The question is at which biaxial strain in the (0001) plane the density of ZnTe (P6_3mc) reaches 5.71 g/cm³, within 0.02 g/cm³. It is answered by calculations with AM05 in VASP. At settings other than -1, 0, +1 and +2 %, no runs could be done.

Starting at −1 %, one obtains 5.76 g/cm³. It is known that stretching a crystal usually lowers its density. With the current value too high, the search therefore moves to +1 %, where the result is 5.60 g/cm³. A straight line fitted through the two latest points meets the target near −0.4 %. The closest setting available, 0 %, yields 5.68 g/cm³. The search ends without a setting that satisfies the tolerance. The results for −1 % and 0 %, which are neighbours in the available range, enclose the target of 5.71 g/cm³. The closer one belongs to 0 % and equals 5.68 g/cm³. The linear estimate for the target is −0.4 %.

For reference, the complete sequence of runs is given below.

```
strain (%)  density (g/cm³)
−1                     5.76
1                      5.60
0                      5.68
```